Finding a crystal with a given Young's modulus among crystals of space group C2 that contain oxygen

The question was which of 12 crystals of space group C2 that contain oxygen reaches a Young's modulus of 95 GPa within 6 GPa, and we answered it by calculating one candidate at a time with SevenNet-l3i5 in SevenNet 0.13.0.

The table below lists the formation energy of each candidate, as known from earlier calculations.

```
candidate     formation energy (eV/atom)
La2TaNbO8                         -3.177
YTiTa2O8                          -2.969
Mg2Se3C2O3                        -0.945
LuYSi2O7                          -3.251
ScInSi2O7                         -2.700
Li4AlGa2InO8                      -2.102
ScAlSi2O7                         -2.989
Mg3ZnGe4O12                       -1.995
RbK3Ta4O12                        -2.647
B3SbO6                            -2.150
Cu5Au3O4                          -0.266
ScGaSi2O7                         -2.716
```

Among crystals of space group C2 that contain oxygen, a higher formation energy has mostly gone with a lower Young's modulus in earlier results, and this guides which candidate to try.

The search began with Mg2Se3C2O3, with a result of 22 GPa.

The value is below the target, and the next candidate therefore has a lower formation energy. For Li4AlGa2InO8, with -2.102 eV/atom, the result is 92 GPa.

The target, 95 GPa, is thus matched within the tolerance, and the search ends with this crystal after two runs.